This section describes a search for the share of Y replaced by Sc at which the calculated maximum zone-centre vibration frequency of YPtSb (half-Heusler) equals 208 cm⁻¹ within 3 cm⁻¹. All runs used PBEsol as implemented in VASP. Runs are available at 0, 25, 50, 75 and 100 % and at no other settings.

The first run, at 75 %, gives 250 cm⁻¹. Since the first value is above the target and its dependence on the setting is not yet known, a second run at 25 % was made. The result is 233 cm⁻¹. The change is in the correct direction but too small. A run at 0 %, further along, gives 206 cm⁻¹. This meets the target within the tolerance, and the search is therefore complete. Exactly 208 cm⁻¹ would be expected near 1.9 %, as estimated by interpolation between the runs.